# InAlN2 (R3m): biaxial strain in the (0001) plane for a specified isotopically pure lattice thermal conductivity at 300 K

At which biaxial strain in the (0001) plane does InAlN2 (R3m) have an isotopically pure lattice thermal conductivity at 300 K of 81 W/(m K), within 1 W/(m K)? This is determined with PBEsol calculations in VASP 6.6.1. The available settings are limited to -1.6, -0.8, 0, +0.8 and +1.6 %. No other values can be run.

The first run, at -0.8 %, gives 87 W/(m K).

The result exceeds the target. A second run at 0 %, to find the direction, gives 81 W/(m K).

The result lies within the tolerance, and no further runs are needed.